**Searching crystals that contain aluminium for a crystal with a wanted Young's modulus**

Among 11 crystals that contain aluminium, we look for a Young's modulus of 76 GPa, allowing 7 GPa. Candidates are calculated one after another with MACE-MPA-0+D3(BJ) in MACE.

For each candidate, the formation energy is already known from earlier calculations:

```
candidate            formation energy (eV/atom)
Al4GaInN6 (P3m1)                          -1.10
ScAlO3 (Cm)                               -3.38
Al2GaIn2As5 (Cm)                          -0.29
Ca2Al7GaO14 (P1)                          -3.14
ScZnAlO4 (R3m)                            -2.67
ScAlInN3 (P2_1/m)                         -1.05
AlGaIn2Sb3As (Pmm2)                       -0.11
AlGaIn2Se2S2 (Pm)                         -0.63
Al4As3P (Pmm2)                            -0.46
YAlGaN3 (P2_1)                            -1.26
AlGa4InSb6 (Cm)                           -0.09
```

Since earlier results for crystals that contain aluminium mostly pair a higher formation energy with a lower Young's modulus, we choose candidates accordingly.

Our first calculation, for AlGa4InSb6, yields 63 GPa. The value is too low, and Al2GaIn2As5, having a lower formation energy of -0.29 eV/atom, is therefore examined. It gives 72 GPa. The target is met by Al2GaIn2As5, with 72 GPa, after two runs.